# Searching crystals that contain palladium for a target elastic constant C33

Using MACE-MPA-0 in MACE 0.3.16, the elastic constant C33 was computed candidate by candidate to find, among 11 crystals that contain palladium, one at 255.79 GPa within 5.00 GPa. Prior calculations supplied the formation energy for the candidates, which is tabulated as follows.

| candidate | formation energy (eV/atom) |
|---|---|
| Fe7Co3NiPd3 (P4mm) | -0.01 |
| CaPd4O8 (R-3m) | -0.92 |
| Ni5Pd (P-3m1) | 0.07 |
| Fe5Pd3Pt2 (R-3m) | -0.01 |
| CoNi6Pd (P4/mmm) | 0.02 |
| CuPdIr4 (P4/mmm) | 0.75 |
| FeCoPd2 (I-4m2) | 0.00 |
| Ni2PdPt (P4/mmm) | -0.03 |
| CoPdSi4 (I4_1/amd) | -0.33 |
| Ni2Pd2Rh3 (R3m) | 0.05 |
| Co3Pd2 (I4/mmm) | 0.05 |

For crystals that contain palladium, earlier results indicated that the elastic constant C33 was mostly higher when the formation energy was higher. The choice of candidates followed this trend.

First, 266.78 GPa was obtained for Fe5Pd3Pt2.

To lower the result, we selected Ni2PdPt, whose formation energy of -0.03 eV/atom was lower, and obtained 258.07 GPa.

This value fell within the tolerance, so the crystal was accepted and the search was concluded.